### Search over biaxial strain in its plane for a wanted mean nearest-neighbour distance in VWS4 (single layer)

Runs with PBE in SIESTA are to find the biaxial strain in its plane at which the mean nearest-neighbour distance of VWS4 (single layer) is 2.366 Å, within 0.002 Å. Runs are possible only at -3, -1.5, 0, +1.5 and +3 %.

Start at 0 %, giving 2.387 Å.

Because stretching a crystal usually moves its atoms apart and the current value is too high, -1.5 % is tried next. It gives 2.375 Å.

A straight line through the last two results points to about -2.6 %. -3 % is the nearest setting and gives 2.365 Å.

That meets the target of 2.366 Å within tolerance after three runs. Search complete.